We want the minimum direct gap of GaInO3 (R32) to be 1.85 eV, within 0.01 eV, and vary the biaxial strain in the (0001) plane to get there. The calculations use PBEsol in VASP. Only the following settings can be run: -2, -1, 0, +1 and +2 %.

We start at -1 % and obtain 1.82 eV.

This is too low, and one run does not show which way to go, so a second run is made at -2 %. It gives 1.86 eV. This meets the target: at -2 % the value is 1.86 eV. The search took two runs.